## Finding the biaxial strain in the (100) plane that gives ZnCdSeS (Pmm2) the wanted density

Here's the question: at which biaxial strain in the (100) plane does the density of ZnCdSeS (Pmm2) reach 4.93 g/cm³, to within 0.01 g/cm³? We answer it with r2SCAN calculations in the unnamed code. Before guessing, remember that the setting can only be 0, +0.75, +1.5 and +2.25 %, because those are the runs we are able to do.

At 0 %, the first calculation comes out at 5.01 g/cm³. So far the result is too high. We know that stretching a crystal usually lowers its density. That points us to +1.5 %, which comes out at 4.92 g/cm³. That is within the tolerance, so we stop.